At which biaxial strain in its plane does ReMoS4 (single layer) reach a density of states near the Fermi level of 0.565 states/eV per atom, within 0.006 states/eV per atom? We determine this by WC calculations with FLEUR MaX-R8.1. The crystal structures had been relaxed with PBE before these calculations. Each run must use one of the settings -1.6, -0.8, 0, +0.8 and +1.6 %. Other settings are not available.

We start at 0 % and obtain 0.546 states/eV per atom.

The result lies below the target. Since one run gives no direction, we probe at +0.8 % and get 0.577 states/eV per atom. No available setting meets the tolerance. The target of 0.565 states/eV per atom falls between the results for the neighbouring settings 0 % and +0.8 %, yet both miss it by too much. Closest is +0.8 %, which gave 0.577 states/eV per atom. Interpolating linearly between the two results, the target would be reached at about +0.49 %.